Our question concerns SiC (zinc blende): what thickness of a hydrogen-capped film with (110) faces brings its minimum direct gap to 2.48 eV, give or take 0.04 eV? To find out, we run PBE+D3(BJ) calculations in Quantum ESPRESSO 7.5. The structures entering these calculations come from an earlier relaxation with PBE. You are limited to the settings 4.6, 6.2, 7.7 and 9.3 Å, and no runs can be made at values in between.

As a starting point we take 7.7 Å, and the result is 2.19 eV. That is below the target, but one point is not enough to know in which direction to move. A second run at 9.3 Å gives 2.03 eV. Because the result moved away from the target, we switch to the opposite side and run at 6.2 Å, which gives 2.46 eV. This meets the target of 2.48 eV within the tolerance, and the search is complete.